The question for TiPtTe4 (P2/m) is at which pressure its lattice parameter b reaches 3.914 Å, within 0.004 Å. We answer it with r2SCAN+D3(BJ) calculations in VASP 6.6.1. For this study, runs are limited to 0, 2, 4 and 6 GPa, with nothing in between.

First up is 6 GPa, giving 3.856 Å.
So far the result is too low. We know that pressure usually shortens the lattice parameters, so that points to 4 GPa as the next setting. It gives 3.884 Å.
A straight line through the last two runs reaches the target at about 1.9 GPa. The nearest available setting is 2 GPa, which gives 3.915 Å.
Close enough to the target of 3.914 Å, so we are done after three runs.